We searched among 12 crystals of space group P4/nmm for one with a longitudinal speed of sound of 2.4 km/s, within 0.1 km/s, calculating the longitudinal speed of sound with PET-OMAD-S in UPET 0.3.1 for one candidate at a time.

The table below lists the volume per atom of each candidate, as known from earlier calculations.

| candidate | volume per atom (Å³) |
|---|---|
| LiBe2Ge2 | 14.196 |
| HfGeS | 16.913 |
| TiMo2N | 12.487 |
| NaBe2Ge2 | 15.197 |
| RbCdSb | 33.006 |
| KCdBi | 32.821 |
| SrBrF | 21.226 |
| KMgBi | 32.907 |
| TaRuN | 11.755 |
| TaMo | 16.400 |
| PbClF | 19.859 |
| BaAgSF | 20.267 |

Earlier results for crystals of space group P4/nmm link a larger volume per atom to a lower longitudinal speed of sound in most cases, and this tendency served as a guide in choosing among them.

The search started with LiBe2Ge2, whose longitudinal speed of sound comes out as 5.6 km/s. This is above the target, so we turned to a crystal with a larger volume per atom, namely KCdBi (32.821 Å³), which gives 2.4 km/s. Its value matches the target of 2.4 km/s within the tolerance, so this is the crystal that was sought.